At which pressure does the density of ReMoN2O2 (Pc) come to 9.003 g/cm³, within 0.020 g/cm³? Calculations with CHGNet 0.3.0 in the chgnet package give the answer. Results can be looked up for the settings 0, 2, 4 and 6 GPa, but not for any intermediate setting.

The search begins with a run at 4 GPa. The result is 9.043 g/cm³. The value so far is too high. Since pressure raises the density, the next run moves to 0 GPa, which gives 8.870 g/cm³. The target lies between the results at 0 GPa and 4 GPa, so the next run is at 2 GPa, between the two. It gives 8.953 g/cm³. Neither 2 GPa nor 4 GPa, which are adjacent settings, gives a result within the tolerance, although 9.003 g/cm³ falls between their results. Of the two, 4 GPa is closer, with 9.043 g/cm³. A linear estimate places the crossing at about 3.1 GPa.